The aim was to find the biaxial strain in the (0001) plane at which the volume per atom of Si3GeC4 (P3m1) reached 11.03 Å³, within 0.02 Å³. Calculations with PET-MAD-S 1.6 in UPET were used to answer this. Only the settings -0.75, 0, +0.75 and +1.5 % were available for the runs.

A first calculation was made at +0.75 %. The result was 10.90 Å³. At this point the result was too low. It is known that stretching a crystal usually gives it more volume. The search therefore moved to +1.5 %, which gave 11.04 Å³.

The tolerance was met at this point, and the search ended. Between the runs made, the value of exactly 11.03 Å³ corresponded to about +1.446 %.